Search over pressure for a target lattice parameter b in NiCu7Ag2Pt2 (Pmmm)

The aim is to find the pressure that brings the lattice parameter b of NiCu7Ag2Pt2 (Pmmm) to 3.7448 Å, within 0.0040 Å. We answer this with PBEsol in VASP 6.6.1. The available settings are limited to 0, 4, 8, 12 and 16 GPa.

At 4 GPa, the first calculation yields 3.7685 Å. So far the result is too high. From physics, pressure usually shortens the lattice parameters. This points to 12 GPa, and the run gives 3.7253 Å. The last two runs define a straight line that meets the target at about 8.4 GPa. We therefore calculate at 8 GPa, the nearest option, which gives 3.7456 Å. The search therefore ends after three runs, since the result falls within the tolerance.